At which biaxial strain in the (010) plane does the maximum atomic spin moment of VWO4 (Cmmm) reach 1.678 μB, within 0.004 μB? We answer this with PBE calculations in VASP. Settings available for runs: -1, -0.5, 0, +0.5 and +1 %. Intermediate values are not covered.

Starting at -0.5 %, the result is 1.657 μB.

Too low, but one run alone gives no direction. A second run at -1 % gives 1.634 μB.

The last two runs, joined by a straight line, point to about -0.04 %. The closest setting we can use is 0 %, giving 1.679 μB.

This matches the target of 1.678 μB within tolerance. The search stops after three runs.